Finding the strain along [11-20] under uniaxial stress at which Al3GaO6 (R3) reaches a set minimum direct gap

Aim: find the strain along [11-20] under uniaxial stress at which the minimum direct gap of Al3GaO6 (R3) reaches 4.879 eV, within 0.001 eV. Calculations with PBEsol in VASP 6.6.1 answer this. The available settings are -2, -1, 0, +1 and +2 %. No other setting can be run.

Start at 0 %. The run gives 4.862 eV. The value is too low. One run does not show the direction. A second run at +2 % gives 4.659 eV. Wrong direction. Next run on the other side, at -2 %: 4.879 eV. The run at -2 % gives 4.879 eV. This meets the target of 4.879 eV. Total: three runs.